We seek the biaxial strain in the (0001) plane at which Y2MgTe4 (P-6m2) has a maximum zone-centre phonon frequency without LO shift of 249.0 cm⁻¹, to within 0.8 cm⁻¹, and determine it with PBE calculations in VASP. Only a discrete set of settings can be examined here, namely -1, 0, +1 and +2 %.

Starting at 0 %, we find 237.8 cm⁻¹.

That lies below the target, but from one point we cannot yet tell the direction. A second run at -1 % gives 233.1 cm⁻¹.

A straight line through the last two points meets the target at about +2.4 %. The nearest available setting, +2 %, yields 249.1 cm⁻¹.

With this result inside the tolerance, the search is complete. It took three runs.